**Screening of crystals of space group R-3m for a given elastic constant C33**

We looked for an elastic constant C33 of 133.8 GPa, within 10.0 GPa, among 11 crystals of space group R-3m. One candidate at a time was calculated with AM05 in SIESTA 5.4.2.

The following table reports, for each candidate, the formation energy obtained in earlier calculations.

\begin{tabular}{lr}
\hline
candidate & formation energy (eV/atom) \\
\hline
InCuO2 & -1.0611 \\
MgSn2Bi2 & -0.0123 \\
YAlN2 & -1.5045 \\
Cu3AgO2 & -0.2586 \\
Na3AgO2 & -0.8846 \\
AlNi & -0.4152 \\
ScAlN2 & -1.7791 \\
MgSn2As2 & -0.2387 \\
Cd2NF & -0.5607 \\
AgAu3O2 & 0.1066 \\
Zr2BC & -0.7067 \\
\hline
\end{tabular}

The search is guided by a trend seen in earlier results for crystals of space group R-3m. In these, a higher formation energy is mostly accompanied by a lower elastic constant C33.

1. We started with Zr2BC, which gave 316.5 GPa.
2. The last result exceeded the target. We therefore moved to a higher formation energy and calculated MgSn2Bi2 (-0.0123 eV/atom), obtaining 50.8 GPa.
3. From the last two results, a linear estimate puts the target at a formation energy of roughly -0.2292 eV/atom. Among those left, MgSn2As2 is nearest with -0.2387 eV/atom. It yielded 71.2 GPa.
4. The value was too low. The next candidate, AlNi, has a lower formation energy of -0.4152 eV/atom, and it gave 363.7 GPa.
5. Drawing a straight line through the last two results gives a formation energy of about -0.2765 eV/atom for the target. We chose Cu3AgO2, at -0.2586 eV/atom, and obtained 130.8 GPa.

It is therefore the crystal that was looked for. The search required five runs.